Calculations with r2SCAN+rVV10 in VASP were used to determine the biaxial strain in the (010) plane for which Nb2WMoS8 (Pmm2) reaches a volume per atom of 19.37 Å³, within 0.04 Å³. The available runs are restricted to 0, +1, +2 and +3 %, and intermediate settings were not computed.

We started at +1 %, which gives 18.85 Å³. Given that stretching a crystal usually gives it more volume, a value that is too low points toward +3 %, and the run there gave 19.38 Å³. This lies within the tolerance around the target of 19.37 Å³, so the search ends after two runs. By interpolation between the runs, 19.37 Å³ itself corresponds to about +2.96 %.